# Density of HfS2 (CdI2 type) as a function of biaxial strain in the (0001) plane

We seek the biaxial strain in the (0001) plane that brings the density of HfS2 (CdI2 type) to 6.76 g/cm³, within 0.02 g/cm³, using LDA calculations in SIESTA. Restriction: the setting is limited to -3, -2, -1 and 0 %.

First result, at 0 %, is 6.52 g/cm³. The value so far is too low. Since stretching a crystal usually lowers its density, the next setting is -1 %, on the side this indicates. It gives 6.63 g/cm³. By a straight line through the last two points, the target lies at about -2.2 %. Next run at -2 %, the nearest possible setting, gives 6.75 g/cm³. This is close enough to the target, and the search ends here after three runs.